Using PBEsol in the unnamed plane-wave code, I searched for the share of P replaced by As that gives InP (zinc blende) an isotopically pure lattice thermal conductivity at 300 K of 25 W/(m K), within 1 W/(m K). I can give results for 0, 50, 75 and 100 % only, since these are the settings at which runs are possible.

I start at 0 %, which gives 67 W/(m K). At the extreme setting used first, the computed value is too high. The remaining settings lie on a single side, and 50 % is taken next. It gives 36 W/(m K). The last two runs, joined by a straight line, point to about 68 %. I take 75 % as the nearest setting and obtain 28 W/(m K). The direction was right, the step too small. At 100 %, further on, I get 25 W/(m K). That is close enough to the target of 25 W/(m K), and the search ends here.